For TaSiC2 (P6_3mc) we set out to find the pressure at which its lattice parameter a reaches 3.174 Å, within 0.003 Å, by calculation with PET-OMat-S in UPET. The calculations could only be carried out at 0, 3, 6, 9 and 12 GPa, so the answer has to be read from these settings.

We began at 0 GPa and obtained 3.193 Å. The value obtained so far was too high, and since pressure usually shortens the lattice parameters, the search moved to 3 GPa, which gave 3.176 Å. That is close enough to the target of 3.174 Å, and no further runs were needed.